**Maximum atomic spin moment among crystals that contain iron**

Among 10 crystals that contain iron, the one sought has a maximum atomic spin moment of 2.486 μB, allowing 0.030 μB. Its maximum atomic spin moment is obtained candidate by candidate with vdW-DF in SIESTA 5.4.2. Relaxed structures served as input, obtained beforehand with PBEsol. Earlier calculations give the density of states near the Fermi level of each candidate, as listed below.

```
candidate,DOS within 0.2 eV of the Fermi level (states/eV per atom)
MnFeCo3Ni3 (P-4m2),1.12
Fe4CoNi2Pt (P4/mmm),0.86
Fe6CoNi (Amm2),0.94
Fe2CoNi2 (R3m),1.10
Fe4Co2NiPd (P4mm),0.92
Fe3Ni (Cu3Au type),1.35
MnFeNi6 (P4/mmm),0.72
FeNi3 (R-3m),1.16
FeCoNiPt (Pmmm),0.71
CrFe2 (P-3m1),0.98
```

In earlier results for crystals that contain iron, crystals whose density of states near the Fermi level is higher mostly had a smaller maximum atomic spin moment. The search follows this rule within the family.

The search opens with FeCoNiPt, whose maximum atomic spin moment comes out as 2.818 μB. Since the result exceeds the target, Fe4Co2NiPd follows, its density of states near the Fermi level being higher at 0.92 states/eV per atom. The result is 2.875 μB. Fe4Co2NiPd does not follow the rule of thumb: its result lies further from the target. The density of states near the Fermi level is only part of the picture. With the result too high, MnFeCo3Ni3 is chosen for its higher density of states near the Fermi level of 1.12 states/eV per atom. It returns 2.853 μB. Too high a value calls for a higher density of states near the Fermi level. The candidate Fe3Ni, with 1.35 states/eV per atom, is calculated next and gives 2.108 μB. A straight line through the last two results puts the target at a density of states near the Fermi level of about 1.23 states/eV per atom. Of the remaining candidates, FeNi3 comes nearest (1.16 states/eV per atom) and gives 2.495 μB. This crystal matches the target of 2.486 μB and is the one that was looked for. The search ends after five runs.